# Tuning the maximum zone-centre phonon frequency without LO shift of Li2ZnCdP2 (P-4m2) by strain along [100] under uniaxial stress

Target: a maximum zone-centre phonon frequency without LO shift of 314.15 cm⁻¹ for Li2ZnCdP2 (P-4m2), within 0.30 cm⁻¹. Calculations with CHGNet 0.3.0 in the chgnet package search over strain along [100] under uniaxial stress. Runs can be made at -2, -1, 0, +1 and +2 % and at no other settings.

The search starts at 0 % and gets 305.06 cm⁻¹. This is below the target. To find the direction, a second run follows at +2 %, giving 292.63 cm⁻¹. The last two runs, joined by a straight line, point to about −1.5 %. −1 % is the closest available and gives 314.20 cm⁻¹. The result lies within tolerance, and the search is complete after three runs.